Calculations with PBE in CP2K 2026.2 were used to find at which share of Nb replaced by Ti the lattice parameter a of Nb6AsP5 (C2) came to 4.7596 Å, within 0.0008 Å. The settings open to the runs were limited to 0, 5.56, 8.33 and 16.67 %.

A first run was made at 0 %, giving 4.7763 Å. Because the first run had already used an extreme setting and its value was too high, the search could only move in one direction. The next run used 8.33 %, which gave 4.7680 Å. A straight line through the last two runs reached the target at about 16.8 %. The nearest available setting was 16.67 %, which gave 4.7594 Å. That value was close enough to 4.7596 Å, and the search stopped there, having taken three runs.